Finding a crystal with a given Fermi velocity among crystals of space group P6/mmm

We seek, among 10 crystals of space group P6/mmm, a crystal with a Fermi velocity of 5.5 ×10⁵ m/s. A deviation of 0.2 ×10⁵ m/s is accepted. Each candidate is calculated separately with r2SCAN+SOC, using the unnamed plane-wave code. For every candidate, the mean atomic mass is already known. The table lists it.

```
candidate	mean atomic mass (u)
LaPd2	117.25
BaSi2	64.50
Al2Mo	49.97
ZrP2	51.06
LaRu2	113.68
YGa2	76.12
LaGa2	92.79
MoB2	39.19
ZrC2	38.42
LaCu2	88.67
```

Earlier results suggest a rule that holds for crystals of space group P6/mmm. Where the mean atomic mass is higher, the Fermi velocity is mostly lower. We follow this rule in choosing candidates.

The starting candidate is YGa2. The value obtained is 6.9 ×10⁵ m/s. The result lies above the target. We therefore turn to a crystal with a higher mean atomic mass: LaGa2, at 92.79 u. Its value is 5.2 ×10⁵ m/s. Drawing a straight line through the last two points, we expect the target at a mean atomic mass of roughly 89.85 u. We take LaCu2 (88.67 u), the nearest remaining. The result is 5.6 ×10⁵ m/s. With this result the target is met. The search ends here.